# Determination of the strain along [100] under uniaxial stress at which Ba3Ti2SnO9 (Cmmm) attains a specified mean nearest-neighbour distance

At what strain along [100] under uniaxial stress does the mean nearest-neighbour distance of Ba3Ti2SnO9 (Cmmm) reach 2.1517 Å, within 0.0009 Å? Calculations with r2SCAN in the unnamed plane-wave code are used to answer this. Calculations are available at the following settings only: -2.4, -1.2, 0, +1.2 and +2.4 %.

A first run at −1.2 % gives 2.1500 Å. The search has so far produced a value that is too low. Because stretching a crystal usually moves its atoms apart, it proceeds to 0 %, where the result is 2.1544 Å. The search ends without a setting within the tolerance. Neighbouring settings −1.2 % and 0 % give results on either side of 2.1517 Å. Of these, −1.2 % is closer, with 2.1500 Å. Interpolating linearly places the target at about −0.7 %.